Which of 9 films that contain cobalt has a net spin moment per atom of 1.177 μB within 0.060 μB? To answer this, candidates were calculated one after another using PBEsol as implemented in GPAW with local orbitals.

Earlier calculations provide the density of states near the Fermi level for every candidate. These values are collected in the following table.

```
candidate     crystal structure                    film  DOS within 0.2 eV of the Fermi level (states/eV per atom)
FeCoB2(010)              Pmc2_1                   3.9 Å                                                        0.9
Al2Co(11-20)          CdI2 type                   6.9 Å                                                        0.8
CoS2(001)                  Pa-3                   8.1 Å                                                        0.5
CoO(001)              rock salt                   6.2 Å                                                        1.7
CoRu(111)                     –  8 Å, Ru at the surface                                                        1.5
Al2CoRu(110)            Heusler                   4.1 Å                                                        1.3
CoRuSi2(100)               P2_1                   9.1 Å                                                        0.5
FeCo(100)                  Cmmm                   8.3 Å                                                        1.0
MnGaCo2(110)            Heusler                   4.0 Å                                                        1.2
```

The choice of the next candidate draws on earlier results for films that contain cobalt, in which a higher density of states near the Fermi level was mostly accompanied by a larger net spin moment per atom.

We began with Al2CoRu(110), obtaining a net spin moment per atom of 0.330 μB. This is too low, so a crystal with a higher density of states near the Fermi level was chosen next: CoO(001), with a density of states near the Fermi level of 1.7 states/eV per atom. It gives 1.430 μB. The last two results, connected by a straight line, point to a density of states near the Fermi level of around 1.6 states/eV per atom. Of those remaining, CoRu(111) lies nearest at 1.5 states/eV per atom and yields 0.506 μB. After three runs, the search was stopped without a match. On the basis of the results obtained and the rule used to guide the search, the crystal sought should have a density of states near the Fermi level between 1.5 states/eV per atom and 1.7 states/eV per atom, but none of the untried candidates falls within this range. The closest value found was that of CoO(001), at 1.430 μB.